I looked for a crystal among 10 crystals that contain titanium with a formation energy of -0.73 eV/atom within 0.05 eV/atom, calculating one candidate at a time with r2SCAN in VASP 6.6.1.

The mean nearest-neighbour distance for each candidate, from earlier calculations:

```
candidate          mean nearest-neighbour distance (Å)
Zr2TiMoSi8 (Amm2)                                 2.52
TiSnO3 (Imma)                                     2.07
TiTaC (P3m1)                                      2.16
Ti3Ru4 (I4/mmm)                                   2.58
TiN (WC type)                                     2.15
Ti2TaVSi8 (C222)                                  2.50
ZrHf2TiSi4 (Pmm2)                                 2.65
Sc7Ti (P-6m2)                                     3.16
Ti2NbWSi4 (Pmm2)                                  2.60
TiMoSiC (R3m)                                     2.25
```

Earlier results for crystals that contain titanium point to a rule that holds for most of them: a larger mean nearest-neighbour distance goes with a higher formation energy. The candidates were picked on that basis. The search begins with Ti3Ru4, whose formation energy is -0.30 eV/atom. The value is too high, so a smaller mean nearest-neighbour distance is needed. Zr2TiMoSi8, at 2.52 Å, gives -0.46 eV/atom. Above the target. Ti2TaVSi8 has a smaller mean nearest-neighbour distance, 2.50 Å, and gives -0.48 eV/atom. That is too high, so the next candidate has a smaller mean nearest-neighbour distance: TiMoSiC, at 2.25 Å. It gives -0.44 eV/atom. Contrary to expectation from mean nearest-neighbour distance, the result for TiMoSiC lies further from the target. The search continues with another candidate. Since the value is too high, the next choice is TiTaC, whose mean nearest-neighbour distance is smaller at 2.16 Å. The result is -0.72 eV/atom. This is the crystal I was looking for, so the search ends here.